Screening crystals of space group Pm for a wanted mean nearest-neighbour distance

Goal: among 12 crystals of space group Pm, find one whose mean nearest-neighbour distance is 2.562 Å, allowing 0.030 Å either way. We run PBEsol in VASP for one candidate at a time.

We already have the mean atomic mass for each candidate, so we list it here:

| candidate | mean atomic mass (u) |
|---|---|
| Zn6TeSe3S2 | 68.4 |
| Ba4Ge2Te3Se4S | 101.8 |
| Ir4SiGe3 | 126.9 |
| Al2BAsN4 | 24.5 |
| AlGa8InSb10 | 95.9 |
| MgCd7Te2Se2S4 | 84.5 |
| Y2GaInN4 | 52.3 |
| La2ScAlO6 | 44.6 |
| Zn3CdSn2O8 | 48.1 |
| Ga3In5Sb5P3 | 92.8 |
| Ni2PdIrSi2Ge2 | 77.2 |
| Si3GeC4 | 25.6 |

In earlier results for crystals of space group Pm, the crystals with a larger mean nearest-neighbour distance were mostly the ones with a higher mean atomic mass, so we use the mean atomic mass to guide the search. Our first calculation is for Y2GaInN4. The result is 2.079 Å. Too low, so the next candidate should have a higher mean atomic mass. We take AlGa8InSb10 (95.9 u) and get 2.652 Å. A linear estimate from the last two results points to a mean atomic mass of roughly 89.1 u. The closest remaining candidate is Ga3In5Sb5P3, at 92.8 u, which gives 2.564 Å. This crystal meets the target of 2.562 Å within the tolerance, and the search ends.